The question addressed here is what shear strain between [1-100] and [0001] gives TaNbN2 (P-3m1) a mean nearest-neighbour distance of 2.184 Å, allowing a deviation of 0.001 Å. It is answered by calculations with PBEsol in Quantum ESPRESSO. The available settings are limited to 0, +0.75, +1.5 and +2.25 %.

The value obtained at 0 %, the starting point, is 2.190 Å. With the first run at the outermost setting and its value too high, only settings on the opposite side are left to consider. The next run, at +0.75 %, gives 2.184 Å. With 2.184 Å at +0.75 %, the target of 2.184 Å is met after two runs.